**Controlling the mean nearest-neighbour distance of MgZrO3 (Cm) by biaxial strain in the (001) plane**

For MgZrO3 (Cm), we seek the biaxial strain in the (001) plane at which the mean nearest-neighbour distance comes to 2.0131 Å within 0.0007 Å, using rigid-ion Morse calculations in LAMMPS. Calculations are available only at -3.6, -2.4, -1.2 and 0 %, so the answer must be chosen from these settings.

In the first run, at 0 %, the value obtained is 2.0278 Å. The value so far is too high. Since stretching a crystal usually moves its atoms apart, the next run uses -1.2 %, which gives 2.0223 Å. From a linear estimate based on the last two runs, the target should lie near -3.2 %. The run at -3.6 %, the nearest available setting, gives 2.0131 Å. This meets the target of 2.0131 Å within the tolerance, and no further runs are needed.